We seek, among 9 films that contain sodium, a crystal whose surface energy equals 0.360 J/m² to within 0.050 J/m², calculating the surface energy of each candidate in turn with the unnamed code using PBEsol.

For each of the candidates, the mean nearest-neighbour distance has already been calculated in earlier work, and these values are collected in the table below.

| candidate | crystal structure | film | mean nearest-neighbour distance (Å) |
|---|---|---|---|
| Na2PbO2(010) | P2_12_12_1 | 6.8 Å | 2.18 |
| NaAlO2(11-20) | R-3m | 4.3 Å | 1.95 |
| Na5LiC6(010) | Imm2 | 12.1 Å | 1.87 |
| NaPN2(110) | I-42d | 7.0 Å | 1.79 |
| ThNa2F6(10-10) | P-62m | 10.4 Å | 2.27 |
| Na3Bi(110) | Fm-3m | 10.8 Å | 3.19 |
| NaCrS2(11-20) | R-3m | 5.3 Å | 2.39 |
| NaAuPb(110) | Fmmm | 4.9 Å | 2.85 |
| Na3Ag2Cl5(010) | Immm | 11.0 Å | 2.71 |

For films that contain sodium, earlier results show that the mean nearest-neighbour distance and the surface energy mostly move in opposite directions, with a larger mean nearest-neighbour distance usually coinciding with a lower surface energy, and the search made use of this. NaAuPb(110) is taken as the first candidate and yields 0.541 J/m². The value lies above the target, which points to a candidate whose mean nearest-neighbour distance is larger. For Na3Bi(110), with 3.19 Å, the result is 0.355 J/m². As this result meets the target within the tolerance, this crystal is the one being looked for, and the search was complete after two runs.